This search looks for a crystal with a volume per atom of 10.274 Å³, within 0.400 Å³, among 17 crystals of space group I4/mmm. Each candidate is calculated separately with PBEsol as implemented in VASP. For each candidate, the mean atomic mass is known in advance. The values are as follows.

```
candidate  mean atomic mass (u)
HfAuGe                    149.4
Li2PtH2                    42.2
In3Cu                     102.0
TaW2                      182.9
YRu2Si2                    69.4
Ba3Y2O5F2                  59.0
TaNb4N5                    62.3
Ti2Nb2C3N                  41.4
Pt8SiGe3                  150.6
Fe2Pt                     102.3
SrMnPbBi                  139.7
Co2Cu2Ru                   69.2
WMo2                      125.2
NiAg2                      91.5
Zn3Te2Se                   88.4
SrRh2Ge2                   87.7
Lu2MgO4                    62.6
```

Earlier results show that for crystals of space group I4/mmm the volume per atom is mostly larger when the mean atomic mass is higher. The choice of candidates follows this trend.

The search begins with SrRh2Ge2, which gives 18.597 Å³.

As the result lies above the target, Ti2Nb2C3N is chosen next for its lower mean atomic mass of 41.4 u. It yields 10.350 Å³.

The result agrees with the target of 10.274 Å³ within the tolerance, and this crystal is therefore the one that was sought.